Locating the biaxial strain in the (001) plane at which SiC (zinc blende) attains a prescribed mean nearest-neighbour distance

For SiC (zinc blende), the aim is to find the biaxial strain in the (001) plane at which the mean nearest-neighbour distance comes to 1.883 Å within 0.001 Å. Calculations with PBEsol, carried out in VASP, settle the matter. Runs are possible at no settings other than -0.5, 0, +0.5 and +1 %, so the question can be answered only to within the spacing of this set.

The first run, at +1 %, gives 1.896 Å.

It is known that stretching a crystal usually moves its atoms apart. With the current value too high, this fixes the side on which the search must continue, and the run with +0.5 % returned 1.892 Å.

On a linear estimate based on the last two runs the target lies at roughly -0.62 %. Of the settings available, -0.5 % comes closest, and there the result is 1.883 Å.

That is close enough to 1.883 Å, so no further run is needed.